### Screening crystals that contain iodine for band gap

The aim is a crystal among 13 crystals that contain iodine whose band gap is 2.1 eV, within 0.2 eV. The band gap is obtained with PBEsol in VASP 6.6.1 for one candidate after another.

The table lists the volume per atom of each candidate from earlier calculations.

| candidate | volume per atom (Å³) |
|---|---|
| AgI (Imm2) | 33.5 |
| PbTeI6 (Cm) | 37.5 |
| KI (zinc blende) | 60.8 |
| Cs2IBr (R-3m) | 51.0 |
| CuI (NiAs type) | 22.2 |
| NaI (P6_3/mmc) | 40.4 |
| AgI (wurtzite) | 33.5 |
| H2CI2 (Fmm2) | 21.5 |
| BAsI6 (Cm) | 51.3 |
| CsI (CsCl type) | 46.0 |
| ZrPbI6 (C2) | 42.8 |
| CaAgI (P4/nmm) | 29.0 |
| NaI (zinc blende) | 44.1 |

For crystals that contain iodine, earlier results link the volume per atom to the band gap: where the volume per atom is larger, the band gap is mostly larger. The choice of candidates follows this.

First, CaAgI is calculated: 0.0 eV.

Since the value is below the target, NaI (zinc blende) is chosen for its larger volume per atom of 44.1 Å³. Its result is 3.7 eV.

Linear estimation places the target at a volume per atom near 37.6 Å³. Among the candidates left, PbTeI6 lies nearest, at 37.5 Å³, and its result is 0.0 eV.

By a straight line through the two latest results, the target lies near a volume per atom of 41.2 Å³. The nearest remaining candidate is NaI (P6_3/mmc), with 40.4 Å³, which gives 3.5 eV.

Over four runs, no crystal with the wanted volume per atom was found. The rule guiding the search, together with the results, puts this value between 37.5 Å³ and 40.4 Å³. None of the untried candidates lies in that interval. NaI (P6_3/mmc) came closest, at 3.5 eV.